## Going through crystals that contain sulfur to match a band gap

Here we have 10 crystals that contain sulfur, and we want the one whose band gap is 1.9 eV, give or take 0.1 eV. The band gap of each candidate gets calculated with RPBE+U in VASP, one after the other. One thing to keep in mind is that the structures were relaxed beforehand with a different method, PBE. What we have to start with is the mean atomic mass of each one:

```
candidate,structure,mean atomic mass (u)
NaLiH2S2,Pccm,16.01
MgS,R3m,28.18
NaAgH2S2,Pccm,32.83
ZnS,R3m,48.72
KMnS2,C2/c,39.54
NaCuH2S2,Pccm,25.45
LaGd3S6,P3m1,80.30
KNaH2S2,Pccm,21.37
CdS,R3m,72.23
Zn3Se2S,P6_3mc,64.36
```

Going by earlier results for crystals that contain sulfur, those whose mean atomic mass is higher mostly have a band gap that is smaller. That steers the next pick.

The search opens with CdS, with a band gap of 1.2 eV. This undershoots. The search turns to Zn3Se2S, whose mean atomic mass is lower at 64.36 u. The result is 1.9 eV. So this is the crystal we were looking for.